### Formation energy among crystals that contain molybdenum

Among 11 crystals that contain molybdenum, the target is a formation energy of -1.1405 eV/atom to within 0.0500 eV/atom. Calculations use r2SCAN in the unnamed code and treat one candidate at a time.

The mean atomic mass of each candidate is already known and listed below.

| candidate | structure | mean atomic mass (u) |
|---|---|---|
| CuPtMo2 | P4mm | 113 |
| ZrTaMoSi6 | P2 | 60 |
| TiAl4Mo | Amm2 | 42 |
| WMoO6 | Pmma | 47 |
| WMoC | R3m | 97 |
| ZrNb2MoN4 | P-6m2 | 54 |
| TiMo3 | P2/m | 84 |
| WMo5 | P2/m | 111 |
| NbMo3N4 | P4/mmm | 55 |
| VMo4Si2Ge | I4/mcm | 70 |
| ZrHf3Mo2N6 | R3 | 75 |

The search draws on a trend seen earlier for crystals that contain molybdenum: a higher mean atomic mass mostly comes with a higher formation energy.

For TiMo3, the first candidate, the formation energy comes out at -0.1055 eV/atom.

Since the value is above the target, the next candidate has a lower mean atomic mass: WMoO6 at 47 u, giving -2.1103 eV/atom.

That is too low, so a crystal with a higher mean atomic mass comes next: ZrHf3Mo2N6, with a mean atomic mass of 75 u. It gives -1.1466 eV/atom.

This crystal meets the target of -1.1405 eV/atom, and the search stops here.